Our goal is a Young's modulus of 71.89 GPa, within 5.00 GPa, and the candidates are 14 crystals of space group Imm2. Each is calculated separately with PET-OMat-S using UPET.

Before the search begins, it helps to recall the volume per atom of each candidate, which earlier calculations have already provided. These values are given in the following table.

| candidate | volume per atom (Å³) |
|---|---|
| CoPtRuSi6 | 14.54 |
| Mn2HgTe3 | 33.40 |
| Hf3Nb2C2N3 | 11.70 |
| ZnCd2Te2Se | 31.78 |
| Al2GaIn2As5 | 25.83 |
| Ti3Al8Mo | 15.73 |
| Ga2In3Sb3As2 | 31.13 |
| Al5Cu3Ir | 14.83 |
| AlIn4P5 | 25.16 |
| Si9C | 18.00 |
| AlGa2Sb3 | 30.09 |
| CoNi3RuSi10 | 13.55 |
| Mn2HgS3 | 23.68 |
| GaIn4P5 | 25.24 |

Earlier results for crystals of space group Imm2 show that those with a larger volume per atom mostly have a lower Young's modulus. This trend guides the choice of which candidate to try next. Our first calculation is for Al2GaIn2As5, and it returns a Young's modulus of 81.72 GPa. Being above the target, the result points toward a larger volume per atom, so we calculate AlGa2Sb3 (30.09 Å³) and find 73.25 GPa. This is within the tolerance around the target of 71.89 GPa, so the crystal sought has been found.